Controlling the density of Ag (fcc) with the strain along [110] under uniaxial stress

The question here is at which strain along [110] under uniaxial stress the density of Ag (fcc) comes to 10.414 g/cm³, to within 0.004 g/cm³. Calculations with EAM in LAMMPS are used to find it. Only the following settings can be computed: 0, +1.2, +2.4 and +3.6 %.

A first run at +3.6 % gives a value of 10.387 g/cm³. We know that stretching a crystal usually lowers its density. With the current value too low, this points to +1.2 % as the next setting, and the run there gives 10.440 g/cm³. A straight line through the last two runs reaches the target at about +2.4 %. The nearest setting available is +2.4 %, which gives 10.412 g/cm³. Since this falls within the tolerance, the search ends after three runs.